# Step by step: reaching a chosen volume per atom in ScAgO2 (P6_3/mmc) by changing the biaxial strain in the (0001) plane

Using vdW-DF-cx in SIESTA, we calculate the volume per atom of ScAgO2 (P6_3/mmc) at several settings of the biaxial strain in the (0001) plane, looking for the one that gives 13.918 Å³ within 0.020 Å³. Runs are available at -1, -0.5, 0, +0.5 and +1 % and at no other settings.

Starting at 0 %, the calculation returns 13.709 Å³.
The value so far is too low. We know that stretching a crystal usually gives it more volume, so the next setting to try is +0.5 %. It gives 13.812 Å³.
From a linear estimate through the last two runs we get about +1.01 %, so we run at the nearest available setting, +1 %. It gives 13.916 Å³.
We are now close enough to the target of 13.918 Å³, and the search is complete after three runs.